## A beginner's guide to choosing among crystals of space group I-4 by elastic constant C33

We want to find, among 15 crystals of space group I-4, a crystal with an elastic constant C33 of 135.77 GPa, allowing 10.00 GPa either way. The elastic constant C33 is calculated for one candidate after another with PBEsol in the unnamed plane-wave code. Earlier calculations give the mean nearest-neighbour distance for every candidate, as shown in the following table.

| candidate | mean nearest-neighbour distance (Å) |
|---|---|
| BeSO4 | 1.5039 |
| LiAgB2Te4 | 2.3871 |
| Al5AsN4 | 1.9565 |
| Zn4SiSnO8 | 1.8353 |
| ZnCuAgSiS4 | 2.2325 |
| AlGaS5 | 2.3064 |
| GaCuSiSe4 | 2.3308 |
| Ba2SiGeN4 | 2.0244 |
| Li2GaInS4 | 2.3382 |
| BeCdSi2As4 | 2.3416 |
| HfTiGe2O8 | 1.8281 |
| GaInAg2Te4 | 2.6871 |
| ZnBeGe2N4 | 1.8372 |
| Mg2VGaP4 | 2.3367 |
| Cd2SiSnP4 | 2.3616 |

Earlier results tell us something helpful about crystals of space group I-4: those with a larger mean nearest-neighbour distance mostly have a lower elastic constant C33. We let this guide the search.

Our first calculation is for ZnBeGe2N4, with a result of 300.28 GPa. To bring the value down toward the target, we try Cd2SiSnP4, with a larger mean nearest-neighbour distance of 2.3616 Å. The result is 97.34 GPa. From a linear estimate through the last two points, the target lay near a mean nearest-neighbour distance of 2.2623 Å. The nearest candidate left was ZnCuAgSiS4, with 2.2325 Å. Its result was 108.52 GPa. If the mean nearest-neighbour distance and the result were linked by a straight line, the target would sit at about 1.9178 Å. We choose Al5AsN4, whose mean nearest-neighbour distance of 1.9565 Å is closest, and get 244.19 GPa. We are above the target, so we go to Ba2SiGeN4, whose mean nearest-neighbour distance of 2.0244 Å is larger. This gives 129.88 GPa. We are now close enough to the target of 135.77 GPa, and this crystal is the one we wanted.